Calculations with r2SCAN in the unnamed plane-wave code are used to find the share of Na replaced by Li at which NaRhO2 (R-3m) has a lattice parameter a of 3.1186 Å, within 0.0040 Å. Calculations can be performed at 0, 33.3, 66.7 and 100 % only.

At 66.7 %, the first run yields 3.0722 Å.

The value is below the target, and the direction is not yet known. A second run is made at 0 %, giving 3.1164 Å. This is within the tolerance of the target, and the search ends after two runs.